Finding the biaxial strain in the (001) plane that gives Ba2TiRuO6 (P4/mmm) the wanted density

Problem: at which biaxial strain in the (001) plane does the density of Ba2TiRuO6 (P4/mmm) reach 6.964 g/cm³, to within 0.007 g/cm³? We answer this with PBEsol calculations in Quantum ESPRESSO. Keep in mind that calculations are available only at -1.5, -1, -0.5 and 0 %, so the answer has to be one of these settings.

At -0.5 %, the first calculation yields 6.922 g/cm³.

So far the result is too low. Recall that stretching a crystal usually lowers its density. Following that, we try -1.5 % next and obtain 7.012 g/cm³.

Fitting a straight line to the last two results suggests -0.97 %. Rounding to the nearest available setting, we run -1 % and get 6.967 g/cm³.

This is within the tolerance, so the search stops here.